**Crystals that contain aluminium: locating a crystal with a chosen maximum zone-centre phonon frequency without LO shift**

We search 12 crystals that contain aluminium for a maximum zone-centre phonon frequency without LO shift of 765.49 cm⁻¹. The tolerance is 30.00 cm⁻¹. Candidates are calculated one after the other with r2SCAN+rVV10 in the unnamed plane-wave code.

Known values of mean nearest-neighbour distance from earlier calculations:

```
candidate,structure,mean nearest-neighbour distance (Å)
CaHfAl2O6,P4/mmm,1.9581
AlRu,CsCl type,2.5773
Sr4TaNbAl2O12,I4/mmm,2.0763
Al4As3P,Amm2,2.4129
YAlBN3,P3m1,1.7847
TaAlPb2O6,Fm-3m,2.0982
Al4Se3S,P3m1,2.4131
AlOs2Mo,Heusler,2.6420
SrHfAl2O6,P4/mmm,1.9700
ScAlGa2O6,P-6m2,1.9454
AlIn2Sb3,P3m1,2.7391
RbKAl2Cl8,Cmmm,2.5058
```

The choice follows a trend from earlier results for crystals that contain aluminium: where the mean nearest-neighbour distance is larger, the maximum zone-centre phonon frequency without LO shift is mostly lower.

First, RbKAl2Cl8: the maximum zone-centre phonon frequency without LO shift is 406.17 cm⁻¹. Since the value is too low, we try TaAlPb2O6. Its mean nearest-neighbour distance of 2.0982 Å is smaller. The result is 842.56 cm⁻¹. This is too high, so a crystal with a larger mean nearest-neighbour distance is next: Al4As3P, with 2.4129 Å. It gives 407.96 cm⁻¹. The search found no matching crystal. Judging by the results and the guiding rule, the wanted mean nearest-neighbour distance lies between 2.0982 Å and 2.4129 Å. The untried candidates all fall outside these limits. Of the computed crystals, TaAlPb2O6 came nearest, at 842.56 cm⁻¹.